For PtAs2 (Pa-3), the task is to tune the share of Pt replaced by Ni until the mean nearest-neighbour distance is 2.400 Å, within 0.003 Å. Each setting is calculated with r2SCAN in VASP. Only the settings 0, 25, 50, 75 and 100 % are available for runs.

The first run, at 0 %, gives 2.447 Å. The first run already used the setting at the end of the range, and its value came out too high. Only settings on one side remain, so the next run used 25 %, which gave 2.432 Å.

Drawing a straight line through the last two results puts the target at roughly 78 %. The next run was therefore at 75 %, the nearest available setting, and gives 2.399 Å. This result is inside the tolerance, so the search is complete.